Using UPET with PET-OMat-S+D3(BJ), we change the strain along [1-100] under uniaxial stress for Ti2Sn2SeS7 (P3m1) until its transverse strain lies within 0.050 % of 0.247 %. No setting other than -1.6, -0.8, +0.8 and +1.6 % can be run.

We start at +1.6 % and obtain -0.486 %. The current result is too low. Because a crystal that is stretched in one direction usually shrinks across it, the step goes to -0.8 %. It gives 0.216 %. That meets the target 0.247 % within the tolerance. Search complete after two runs.